### Screening films with (100) faces that contain phosphorus for a chosen ionisation energy

In this exercise, the ionisation energy of 11 films with (100) faces that contain phosphorus is calculated candidate by candidate with HSE06@PBE in GPAW, until one is found at 6.191 eV within 0.050 eV. It should be mentioned that the crystal structures had been relaxed with PBEsol before these values were calculated. We begin from the values of band gap found in earlier calculations, which are given for each candidate in the table.

```
candidate,crystal structure,film,band gap (eV)
Al2GaP3(100),Imm2,5.8 Å,1.1
Ga3As2P(100),Pmn2_1,7.9 Å,1.7
Al5AsP4(100),I-4,17.4 Å,1.1
Al2InP3(100),I-4m2,4.0 Å,2.6
Ta3P3Se2O13(100),–,"10 Å, Se at the surface",2.0
BaCdPF(100),P4/nmm,6.4 Å,1.4
GaAlP2(100),Pmn2_1,5.8 Å,1.9
Al5As4P(100),I-4,8.9 Å,0.4
Al3In2AsP4(100),Imm2,4.0 Å,2.7
AlGa2In3P6(100),C2,18.0 Å,1.9
LiZnPS4(100),I-4,14.3 Å,3.7
```

Earlier results for films with (100) faces that contain phosphorus show that those with a larger band gap mostly have a higher ionisation energy as well. This guides the choice of the next candidate.

The search starts at Ta3P3Se2O13(100), whose calculated ionisation energy is 6.128 eV. Since the value is too low, the next candidate should have a larger band gap. We choose Al3In2AsP4(100) (2.7 eV), which gives 6.180 eV. The result matches the target of 6.191 eV within the tolerance, so this is the crystal we were looking for.